Using PBEsol in VASP 6.6.1, we will search for the pressure at which the mean nearest-neighbour distance of MgZnNi (Imma) comes to 2.5005 Å, allowing a deviation of 0.0040 Å. In this tutorial, the only settings we can run are 0, 3, 6, 9 and 12 GPa.

The first calculation, at 0 GPa, gives 2.5579 Å. So far the value is too high. Since pressure usually brings the atoms closer together, the next setting should lie on the side this points to, so we try 3 GPa. It gives 2.5374 Å.

Using a straight line through the two latest results, the estimate is about 8.4 GPa. The closest setting we can use is 9 GPa, and it yields 2.5024 Å. Here the result matches the target of 2.5005 Å within the tolerance, and the search ends.